Goal: find the pressure at which the lattice parameter c of TiS2 (R-3m) reaches 17.723 Å, within 0.060 Å. Calculations with rev-vdW-DF2 in Quantum ESPRESSO are used to answer this. We can run at 0, 1, 2, 3 and 4 GPa, with nothing in between.

Starting point 2 GPa yields 18.006 Å.

Because pressure usually shortens the lattice parameters, a value that is too high means stepping toward 4 GPa. Result: 17.499 Å.

A straight line through the last two runs reaches the target near 3.1 GPa. The nearest available setting is 3 GPa, which gives 17.733 Å.

This meets the tolerance. Search finished.